Among 12 films that contain oxygen, one with a work function of 4.2 eV, within 0.1 eV, was sought. The work function was calculated for one candidate at a time with Quantum ESPRESSO at the LDA level. The table below gives the mean nearest-neighbour distance of each candidate, as obtained in earlier calculations.

| candidate | crystal structure | film | mean nearest-neighbour distance (Å) |
|---|---|---|---|
| TaRuO4(100) | Cmmm | 6.4 Å | 1.90 |
| Mo2P2O(0001) | R-3m | 12.4 Å | 2.04 |
| MgCuO2(001) | I4_1/amd | 4.5 Å | 1.99 |
| V5S2O8(100) | – | 11 Å, S at the surface | 1.88 |
| NiO(110) | – | 9 Å, Ni at the surface | 1.95 |
| CoHgPd2O4(100) | C2/m | 17.7 Å | 1.93 |
| Sr2CuO4(001) | I4/mmm | 18.1 Å | 2.05 |
| BaSrCuO3(010) | Imm2 | 6.0 Å | 2.10 |
| Mg3Ni2O5(110) | – | 8 Å, Ni at the surface | 1.85 |
| ZnNi2O3(110) | – | 9 Å, Zn at the surface | 2.00 |
| YTiO3(001) | Pnma | 5.2 Å | 1.96 |
| Ti3Se2O4(001) | – | 9 Å, Se at the surface | 1.95 |

In earlier results for films that contain oxygen, candidates with a larger mean nearest-neighbour distance mostly showed a smaller work function. The search is directed accordingly. The calculations began with Ti3Se2O4(001), whose work function came out as 5.5 eV. A result above the target was obtained, so Sr2CuO4(001) was selected, having a larger mean nearest-neighbour distance of 2.05 Å. The calculation gave 4.1 eV. The target of 4.2 eV is thus met within the tolerance, and the search is concluded after two runs.